# Thickness of a film with (11-20) faces as a means of setting the ionisation energy of AlGaPN (P3m1)

For AlGaPN (P3m1), the question is which thickness of a film with (11-20) faces brings the ionisation energy to 5.283 eV, within 0.030 eV. This is answered by calculations with RPBE in Quantum ESPRESSO 7.5. All structures used here were relaxed beforehand with PBEsol. Runs are limited to 3.5, 5.2, 6.9 and 8.6 Å, and no intermediate settings are available.

We begin at 3.5 Å, which gives 5.484 eV. A value that is too high at the outermost setting leaves only one direction for the search. The next run therefore used 5.2 Å, and the value obtained was 5.268 eV. This agrees with the target of 5.283 eV within the tolerance, and the search ends after two runs.